### Locating, among crystals that contain lead, a crystal of given minimum direct gap

Which of 12 crystals that contain lead reaches a minimum direct gap of 2.2 eV, within 0.1 eV? To answer this, I computed the minimum direct gap of one candidate at a time with r2SCAN in GPAW 26.7.0. The following table gives the previously calculated formation energy for each candidate.

```
candidate            formation energy (eV/atom)
Cs2HgPbBr6 (P4/mmm)                     −1.4516
NbPb2BiO6 (Amm2)                        −1.7942
GePb3S4 (P4/mmm)                        −0.5063
Si5Ge6Pb (Cm)                            0.0975
SiPbC2 (P-4m2)                           0.6636
Pb2SeS (P4/mmm)                         −0.6677
SiSnPb2P4 (I-4)                          0.0173
HfTi2Pb3S9 (Cmmm)                       −1.0481
CsPbBr3 (Pnma)                          −1.6207
ZnPbS2 (P3m1)                           −0.6754
GeSn4PbTe6 (C2/m)                       −0.2427
YTaPb2O6 (Pmm2)                         −2.5198
```

I chose candidates using a trend seen in earlier results for crystals that contain lead: those with a higher formation energy mostly have a smaller minimum direct gap. My first calculation was for YTaPb2O6, giving 2.9 eV. The result lies above the target, which calls for a higher formation energy. I took NbPb2BiO6, at −1.7942 eV/atom, and its calculation gave 2.2 eV. This matches the target of 2.2 eV within the tolerance, so the search ended here after two runs.